### Tuning the density of Zr2InC (P6_3/mmc) through the biaxial strain in the (0001) plane

We determine, through calculations with LDA in SIESTA, the biaxial strain in the (0001) plane at which the density of Zr2InC (P6_3/mmc) equals 7.611 g/cm³ within 0.030 g/cm³. Only the settings -3, -1.5, 0, +1.5 and +3 % were available for the calculations, and any answer must be drawn from them.

A first calculation at +3 % gives 7.007 g/cm³. The value so far was too low. Because stretching a crystal usually lowers its density, the next run used +1.5 %, which gave 7.154 g/cm³. From the last two runs, a linear estimate puts the target at roughly -3.2 %. At -3 %, the closest setting available, the result is 7.619 g/cm³. That is close enough to the target of 7.611 g/cm³, and the search is complete after three runs.